# Tuning the density of NiPtSi2 (Pmc2_1) by biaxial strain in the (010) plane

I searched for the biaxial strain in the (010) plane that gave NiPtSi2 (Pmc2_1) a density of 9.39 g/cm³ within 0.02 g/cm³, calculating each setting with PET-OMat-S in UPET. The set of settings open to calculation was -2, -1, 0, +1 and +2 %, and nothing else.

I started at +1 %, which gave 9.30 g/cm³. With the result too low, I used the fact that stretching a crystal usually lowers its density to pick the side of the next step. 0 % gave 9.39 g/cm³. That was within the tolerance of the target, so the search stopped there.